Goal: the strain along [100] under uniaxial stress where LiGaO2 (P4/mmm)'s band gap comes to 0.46 eV, within 0.01 eV. Calculations are done with PBE in CP2K. We can run the calculation at -3.6, -2.4, -1.2 and 0 % only.

We begin at 0 % and get 0.60 eV.
The first value was too high, and it came from an end setting. Only one direction is open. The next run uses -1.2 % and gives 0.56 eV.
From the last two runs, a straight line puts the target at about -4.2 %. The nearest setting is -3.6 %. There we get 0.46 eV.
The value lies within the tolerance, so we stop.